**Which of the crystals that contain selenium has the wanted transverse speed of sound**

There are 13 crystals that contain selenium to choose from. The aim is a transverse speed of sound of 2.0 km/s, within 0.1 km/s. Candidates are calculated one after the other with PET-OMat-S in UPET.

The mean nearest-neighbour distance of every candidate is known from earlier calculations. It is shown below.

```
candidate      structure  mean nearest-neighbour distance (Å)
Mg5CdTe5Se          P31m                                 2.74
Zn4TeSeS2           P3m1                                 2.43
Ba5SeS4             C2/m                                 3.23
Ag2HgSnSe2S2          Cm                                 2.54
Ba2Sr2TeSe3       P4/mmm                                 3.30
Zn2Cd4Se3S3         P3m1                                 2.51
WSeO6               P2_1                                 1.75
Cu4Se3C4SN4          R3m                                 1.51
Zn2CdHgTe2Se2         Pc                                 2.58
Cd4TeSeS2             Cm                                 2.63
AlMo4Se8           F-43m                                 2.45
MgZn2Se2S          I-4m2                                 2.45
VCu3SeS3             R3m                                 2.26
```

We use a rule from earlier results for crystals that contain selenium. In these crystals, the transverse speed of sound mostly falls as the mean nearest-neighbour distance rises. So a larger mean nearest-neighbour distance points to a lower transverse speed of sound.

The first crystal tried is Cd4TeSeS2. The result is 1.7 km/s. The result is too low. The search moves to a smaller mean nearest-neighbour distance. The next candidate is VCu3SeS3, at 2.26 Å. It yields 2.4 km/s. The value is too high. We therefore choose a crystal with a larger mean nearest-neighbour distance. That crystal is Ag2HgSnSe2S2, with 2.54 Å. It gives 1.6 km/s. The last two results define a straight line. That line reaches the target at a mean nearest-neighbour distance of about 2.40 Å. Of the candidates left, Zn4TeSeS2 is nearest (2.43 Å). It yields 2.4 km/s. A linear estimate suggests a mean nearest-neighbour distance of about 2.49 Å. No remaining candidate is closer to this than Zn2Cd4Se3S3, at 2.51 Å. The calculation gives 2.0 km/s. The value meets the target of 2.0 km/s. The search ends with this crystal.